In this protocol the pressure is varied until the minimum direct gap of GaAlP2 (P3m1), calculated with LDA in Quantum ESPRESSO 7.5, matches 1.67 eV within 0.04 eV. The setup permits computations at 0, 5, 10 and 20 GPa, and no further settings are included in the series.

We begin at 5 GPa, where the calculation yields 1.78 eV. Since the value is too high and a single point cannot indicate which way to proceed, a second run at 10 GPa follows. It gives 1.94 eV. A linear estimate based on the two latest runs puts the target near 1.6 GPa. Running at 0 GPa, the nearest available setting, we obtain 1.58 eV. The target of 1.67 eV is bracketed by the results for 0 GPa and 5 GPa, two neighbouring settings, but both remain outside the tolerance. Of the two, 0 GPa comes closest with 1.58 eV. Linear interpolation suggests that the target would be met at about 2.2 GPa.